Calculations with revPBE, performed in SIESTA, are used to find the biaxial strain in its plane that brings the minimum optical phonon frequency of WS2 (single layer) to 279.0 cm⁻¹ within 0.5 cm⁻¹. Runs can be carried out at 0, +0.75, +1.5 and +3 % and at no other settings.

Starting at 0 %, the calculation yields 281.9 cm⁻¹.

With the first run placed at the extreme setting and its value too high, all remaining candidates lay on one side. Of these, +0.75 % was calculated next and yielded 279.2 cm⁻¹. The target value, 279.0 cm⁻¹, is thus reached within the tolerance, and the search was stopped.